We ask at which share of In replaced by Al the band gap of GaInAs2 (Cm) reaches 0.9 eV, within 0.1 eV, and answer with HSE06 calculations in VASP. Before these calculations, we relax the crystal structures with r2SCAN. Runs are available at 0, 33.3, 66.7 and 100 % and at no other setting.

Our first run uses 0 % and returns 0.6 eV. The opening run at the edge of the range returns a value below the target. That leaves settings on one side only, and 66.7 % comes next, with a result of 1.5 eV. From the last two runs, a linear estimate puts the target at about 22 %. The run at 33.3 %, the nearest available setting, returns 0.9 eV. With this the search reaches 0.9 eV within the tolerance and stops.